Among 11 crystals that contain lanthanum, which one has a density of states near the Fermi level of 0.29 states/eV per atom, to within 0.02 states/eV per atom? Candidates are calculated one after the other with PBEsol in GPAW.

Earlier calculations provide the mean nearest-neighbour distance for every candidate, as summarised in the following table.

| candidate | structure | mean nearest-neighbour distance (Å) |
|---|---|---|
| LaCdCuPd | F-43m | 2.9684 |
| LaGa2 | Imma | 2.8125 |
| LaPb2 | P6/mmm | 3.2835 |
| LaRhSi3 | I4mm | 2.5245 |
| La2MgBiO6 | R-3 | 2.1502 |
| LaVGe4 | F222 | 2.7617 |
| NaLaNb2O6 | P4/mmm | 2.1468 |
| RbLi4La | P6/mmm | 3.2765 |
| LaPd2P2 | I4/mmm | 2.5265 |
| LaFeNi4 | P-6m2 | 2.5011 |
| La2AlNiO6 | P4/mmm | 2.0380 |

In earlier results for crystals that contain lanthanum, those with a larger mean nearest-neighbour distance have mostly shown a higher density of states near the Fermi level. The search makes use of this relation when selecting candidates. The first candidate is LaPb2, whose density of states near the Fermi level comes out as 0.73 states/eV per atom. As the result is too high, a candidate with a smaller mean nearest-neighbour distance is taken next. For LaPd2P2 (2.5265 Å), the calculation gives 0.30 states/eV per atom. This crystal meets the criterion, and no further candidates need to be examined.